**The share of Al replaced by Ga at which Sc2Al2InN5 (R-3m) reaches a given mean nearest-neighbour distance**

The question here is what share of Al replaced by Ga brings the mean nearest-neighbour distance of Sc2Al2InN5 (R-3m) to 2.157 Å, within 0.002 Å. Runs with PBEsol in VASP are used to find it. The settings covered by the runs are 0, 25, 50, 75 and 100 %. No other settings can be checked with this data.

The first setting tried is 25 %, and the result is 2.150 Å. This is too low. With one run it is not yet clear which way to go, so a second run is made at 0 %. It gives 2.147 Å. Drawing a straight line through the last two results puts the target near 83 %. The closest setting that can be used is 75 %, and it gives 2.169 Å. The results at 25 % and 75 % enclose the target. The run at 50 %, between them, gives 2.156 Å. The result is within the tolerance, so the search stops here. Interpolated between the runs, the point where the value is exactly 2.157 Å lies at about 51.9 %.